Search among 15 crystals that contain titanium for one with an elastic constant C33 of 300 GPa, with a tolerance of 20 GPa. The elastic constant C33 of each candidate is calculated in turn, with PET-OMat-S in UPET.

Formation energies for each candidate, from earlier calculations:

| candidate | structure | formation energy (eV/atom) |
|---|---|---|
| Ti3Mo3SiGe2 | P-62m | −0.533 |
| TiNbN2 | P3m1 | −1.084 |
| TiNbN2 | P-6m2 | −1.345 |
| Ti4PdSi | P-6m2 | −0.463 |
| TiGeC2 | P6_3mc | 0.199 |
| Ti3NbN4 | I4/mmm | −1.564 |
| Ti2NiSi6 | I4/mmm | −0.349 |
| TiPtRuSi2 | I-4m2 | −0.626 |
| Ti3Ir3Si2Ge | P-62m | −0.856 |
| TiAgRuW | P4mm | 0.029 |
| Ti2CuAg | P4mm | −0.087 |
| TiAs | P6_3/mmc | −0.915 |
| HfTi3CrN5 | I4mm | −1.508 |
| ZrTi2CN2 | I4mm | −1.482 |
| Ti2V3Ge3 | P6_3/mcm | −0.404 |

Earlier results for crystals that contain titanium show that those with a higher formation energy mostly have a lower elastic constant C33. This guides the choice among the candidates.

First candidate: Ti2CuAg, with an elastic constant C33 of 144 GPa.

Below target, so the next pick is TiPtRuSi2, whose formation energy, −0.626 eV/atom, is lower. Result: 318 GPa.

Close enough to 300 GPa. This crystal is the one, found after two runs.